Target: a maximum zone-centre vibration frequency of 628 cm⁻¹ for Sc5AlN6 (P2/m), to within 4 cm⁻¹, by varying the share of Sc replaced by In. Calculations were done with PET-OMat-S+D3(BJ) in UPET 0.3.1. Only 0, 40, 60 and 80 % can be used as settings for the runs.

The run at 80 % comes out at 621 cm⁻¹. The opening run used the end setting and fell short. Only one side of the range is left to try, so the next run uses 60 %, giving 641 cm⁻¹. No setting meets the tolerance. The target of 628 cm⁻¹ lies between the results for the neighbouring settings 60 % and 80 %, but neither is close enough. The closer is 80 %, at 621 cm⁻¹. A straight line between the two results reaches the target at about 73 %.